**The pressure at which Co4Ni5Cu3 (Pmm2) reaches the wanted density**

Our aim was to tune the pressure until the density of Co4Ni5Cu3 (Pmm2) came within 0.04 g/cm³ of 9.57 g/cm³. All runs were done in VASP with r2SCAN. The runs were limited to 0, 5, 10, 15 and 20 GPa, so no other settings were available to us.

The run at 0 GPa comes out at 9.11 g/cm³. So far the value is too low. We know that pressure raises the density, so the next step was 5 GPa, which gave 9.34 g/cm³.

Drawing a straight line through the last two results puts the target near 10.0 GPa, so we ran the closest available setting, 10 GPa, and got 9.55 g/cm³. We stopped here, since this result is within the tolerance. In total the search took three runs.

The table that follows gives each of these runs in the order they were performed.

```
pressure (GPa)	density (g/cm³)
0	9.11
5	9.34
10	9.55
```